I tried to determine the share of O replaced by S at which Mg2ZnCdO4 (Pm) reaches an effective hole mass of 0.61 mₑ, allowing a deviation of 0.01 mₑ. All runs were done with r2SCAN in VASP. The atomic positions and cell shapes come from a relaxation that I had done before with PBEsol. Only 25, 50, 75 and 100 % could be used as settings in my runs.

My first run, at 50 %, gave 0.70 mₑ.
With the value too high and only one point so far, I needed a second run to see the trend. At 25 % I got 0.60 mₑ.
That is close enough to the target of 0.61 mₑ, and the search ended after two runs.